One at a time, 12 crystals that contain indium are calculated with PBEsol in the unnamed plane-wave code until one shows a longitudinal speed of sound of 3.815 km/s, within 0.200 km/s. Earlier calculations provide the mean nearest-neighbour distance for every candidate, as collected in the following table.

| candidate | mean nearest-neighbour distance (Å) |
|---|---|
| Y3Mg2In (P-3m1) | 3.18 |
| InCu2Sn (P-6m2) | 2.58 |
| InNiAuSn (P3m1) | 2.61 |
| Y2Sc2InN5 (C2/m) | 2.27 |
| Ga2InSb3 (I-4m2) | 2.69 |
| In2Rh (P4/mmm) | 2.73 |
| In2Te5 (I4/m) | 2.85 |
| GaInTe5 (I-4) | 2.74 |
| AlGaInN3 (P3m1) | 1.95 |
| ZnInCuSe3 (Cm) | 2.43 |
| Al2Ga2InP5 (Imm2) | 2.38 |
| GaIn2Cu3O6 (C2/m) | 1.90 |

The choice is guided by earlier results for crystals that contain indium: in these, a larger mean nearest-neighbour distance mostly comes with a lower longitudinal speed of sound.

For In2Te5, the first candidate, the result is 2.539 km/s. Too low a result calls for a smaller mean nearest-neighbour distance, and InNiAuSn, with 2.61 Å, gives 3.852 km/s. The crystal thus meets the target within the tolerance, and the search ended.